This section determines the biaxial strain in the (001) plane at which the density of WO3 (P-42_1m) reaches 6.79 g/cm³, within 0.01 g/cm³, using r2SCAN calculations in VASP. Runs can be carried out at -1.2, 0, +1.2 and +2.4 %, and at no other setting.

Starting at 0 %, the calculation returns 6.86 g/cm³.

Physical reasoning fixes the next step. The present value is too high, and stretching a crystal usually lowers its density, so the search continues with +1.2 %, giving 6.82 g/cm³.

By a linear estimate through the last two points, the target lies at about +2.1 %. The next run therefore uses +2.4 % and gives 6.79 g/cm³.

This is within the tolerance, and the search ends after three runs.

The runs described above are listed below in the order in which they were performed.

<table>
<tr><th>strain (%)</th><th>density (g/cm³)</th></tr>
<tr><td>0</td><td>6.86</td></tr>
<tr><td>1.2</td><td>6.82</td></tr>
<tr><td>2.4</td><td>6.79</td></tr>
</table>